### Screening crystals of space group Imma for a target bulk modulus

Among 11 crystals of space group Imma, which reaches a bulk modulus of 38 GPa to within 6 GPa? UPET 0.3.1 calculations with PET-MAD-S 1.6, one candidate at a time, will tell. Earlier calculations give the following volumes per atom for the candidates.

| candidate | volume per atom (Å³) |
|---|---|
| ZrAlAg | 18.04 |
| Zr2HfN4 | 13.37 |
| TiSnS4 | 21.83 |
| ZrSnSe4 | 27.03 |
| SrSnSe2 | 29.24 |
| CdCuAg | 16.70 |
| HfVRe | 16.53 |
| HfSnTe2S2 | 27.56 |
| MgCuAg | 16.55 |
| ZrHfIn2N4 | 12.36 |
| InCuAu | 17.45 |

Earlier results for crystals of space group Imma show that those with a larger volume per atom mostly have a lower bulk modulus. This guides the choice of candidates.

Starting with InCuAu, the bulk modulus comes out at 88 GPa.

Since that is too high, TiSnS4, with a larger volume per atom of 21.83 Å³, is next. Result: 46 GPa.

The result is above the target. We move to a larger volume per atom and take ZrSnSe4 (27.03 Å³), which gives 37 GPa.

This crystal matches the target value 38 GPa, so the search stops after three runs.